### Finding the pressure that gives RbBr (rock salt) a chosen band gap

The target is a band gap of 4.18 eV for RbBr (rock salt), within 0.03 eV, and the variable to adjust is the pressure. Each run was a calculation with PBE+SOC in Quantum ESPRESSO. For this part of the report, the only settings that could be modelled were 0, 1, 2, 3 and 4 GPa.

I started at 2 GPa, which gives 4.34 eV.

The value is above the target, but with only one result the direction is unclear, so I tried 3 GPa next, which gives 4.46 eV.

The last two runs, joined by a straight line, point to about 0.7 GPa. At 1 GPa, the closest setting to that, the value is 4.20 eV.

The result is within the tolerance of the target, so the search finished after three runs.